**Finding the biaxial strain in the (010) plane that gives NaO (Immm) a target minimum direct gap**

The task is to find the biaxial strain in the (010) plane at which NaO (Immm) has a minimum direct gap of 2.00 eV, to within 0.01 eV. The minimum direct gap is calculated with PBEsol in Quantum ESPRESSO. Before these calculations, the structures had been relaxed with PBE. Calculations can only be carried out at the following settings: -3.6, -2.4, -1.2 and 0 %.

The first run, at 0 %, gives 2.04 eV. Next comes -2.4 %, which gives 2.00 eV. It is chosen because the first run, made at the extreme setting, gave a value that was too high, so only settings on the opposite side are left to try. This meets the target of 2.00 eV within the tolerance, and the search ends.